Finding the biaxial strain in the (001) plane that gives TiNbVO6 (Cm) the maximum atomic spin moment I want

The aim is to locate the biaxial strain in the (001) plane for which the maximum atomic spin moment of TiNbVO6 (Cm) comes to 1.57 μB within 0.01 μB, using PBE in GPAW. Only -3, -1.5, 0, +1.5 and +3 % are available as settings for the runs.

Starting at 0 %, the calculation yields 1.59 μB. The result lies above the target, and a second run at +3 % is needed to see which way the value moves. It comes out at 1.64 μB. A straight line through the last two runs reaches the target at about -1.2 %. The nearest available setting is -1.5 %, which gives 1.57 μB. That is within the tolerance of the target, so the search stops here.